# Searching crystals of three elements for a wanted mean nearest-neighbour distance

We looked for a crystal among 10 crystals of three elements whose mean nearest-neighbour distance is 1.6671 Å, within 0.0300 Å, calculating one candidate at a time using PBEsol in GPAW.

For each candidate the mean atomic mass is already known. It is listed here.

```
candidate          mean atomic mass (u)
Ga6CuPt (P-6m2)                      85
TaSi5Ge6 (P-4m2)                     63
Al2CuRu (Cmme)                       55
Ge5SnN8 (R-3m)                       42
Y2SeC (R-3m)                         67
LaPd2Si3 (P6/mmm)                    73
Si5PbC6 (P3m1)                       35
Ba2SeS (P4/mmm)                      96
ZrSiO4 (P6_3mc)                      31
ZrTiC2 (P4/nmm)                      41
```

Among crystals of three elements, a higher mean atomic mass has mostly gone with a larger mean nearest-neighbour distance in earlier results, and the search uses this.

First in line is Al2CuRu. Its mean nearest-neighbour distance is 2.5369 Å.

Too high, so we looked for a lower mean atomic mass. The choice is ZrSiO4, whose mean atomic mass is 31 u, and the result is 1.6866 Å.

That settles it. This crystal is the one looked for, after two runs in total.